This section determines the biaxial strain in the (111) plane that brings the mean nearest-neighbour distance of CsPbBr3 (cubic perovskite) to 3.1576 Å, to within 0.0010 Å, using PBEsol as implemented in VASP. Calculations are available only at the settings -1.5, 0, +1.5 and +3 %.

At 0 %, the first calculation yields 3.1760 Å.

The value so far is too high. Since stretching a crystal usually moves its atoms apart, the next run used −1.5 %, which gave 3.1571 Å.

The result falls within the tolerance, which ends the search after two runs.

Exactly 3.1576 Å would correspond, by interpolation between the runs, to about −1.46 %.